The question is at which biaxial strain in the (001) plane the band gap of BiAsO4 (I4_1/a) reaches 2.590 eV, within 0.010 eV. I answered it with AM05 calculations in SIESTA. The crystal structures were relaxed beforehand with a different method, PBE. For reference, the setup only allows runs at -2, -1, 0, +1 and +2 %.

At +2 %, the first calculation comes out at 2.472 eV. Since the first run used an extreme setting and its value was too low, the search can only move one way from there. The next run, with +1 %, gave 2.537 eV. From the last two runs, a linear estimate gives about +0.2 %. The next run is at 0 %, the closest setting available, and it gives 2.596 eV. That's within the tolerance, so the search is done.